# Tuning of the band gap of YClO (P4/nmm) by share of Cl replaced by Br

For YClO (P4/nmm), the share of Cl replaced by Br giving a band gap of 4.692 eV within 0.020 eV is located with PBE calculations in Quantum ESPRESSO. Calculations can be carried out only at 0, 25, 50, 75 and 100 %.

The calculation at 100 % yields 4.618 eV. With the end of the range already tried and found too low, the remaining settings all lay on one side. Of these, 75 % was chosen next. It gave 4.699 eV. This is within the tolerance, and the search ends.